### Finding the pressure that gives ReB2 (P6_3/mmc) a chosen melting point

The question is which pressure brings the melting point of ReB2 (P6_3/mmc) to 2624.95 K within 8.00 K. It is answered by runs with r2SCAN in VASP 6.6.1. A machine-learned potential gave a first melting point, which was then corrected to r2SCAN. Runs are possible only at 0, 2, 4 and 8 GPa.

A first calculation at 0 GPa yields 2583.32 K. At the extreme setting of the first run, the value is too low. This leaves settings on one side only. The search moves to 4 GPa. It gives 2649.46 K. A straight line through the last two runs reaches the target near 2.5 GPa. The nearest available setting is 2 GPa, which gives 2621.31 K. This lies within the tolerance. The search ends after three runs.